We look for a crystal among 14 crystals that contain silicon with a minimum direct gap of 2.313 eV, to within 0.200 eV. Each run covers one candidate, with LDA in CP2K. All calculations use structures relaxed with PBEsol. The candidates and their known mean atomic masses are listed below.

| candidate | mean atomic mass (u) |
|---|---|
| Ge2SiN4 (I-42d) | 33 |
| SiGe (R-3m) | 50 |
| Ga2SiGeO7 (Cm) | 32 |
| ZnSiN2 (Pna2_1) | 30 |
| SiPbC2 (P3m1) | 65 |
| Si2GeN4 (Pm) | 26 |
| TiSiN2O (Cc) | 24 |
| Si3Ge3N8 (Pm) | 30 |
| Si9Ge (Cm) | 33 |
| Al2Fe3Si3 (P-1) | 38 |
| Si7Ge9 (Pm) | 53 |
| TiSiC2 (P3m1) | 25 |
| MgSiN2 (Pna2_1) | 20 |
| ZrSiC2 (P3m1) | 36 |

In earlier results for crystals that contain silicon, the minimum direct gap is mostly smaller where the mean atomic mass is higher. This is used to pick candidates.

Starting with TiSiC2, we obtain a minimum direct gap of 0.791 eV.

Since the value is too low, we pick MgSiN2, whose mean atomic mass is lower at 20 u. The result is 4.553 eV.

A straight line through the last two results puts the target at a mean atomic mass of about 23 u. Of the remaining candidates, TiSiN2O comes nearest (24 u) and gives 2.385 eV.

This crystal is therefore the one looked for. Search complete after three runs.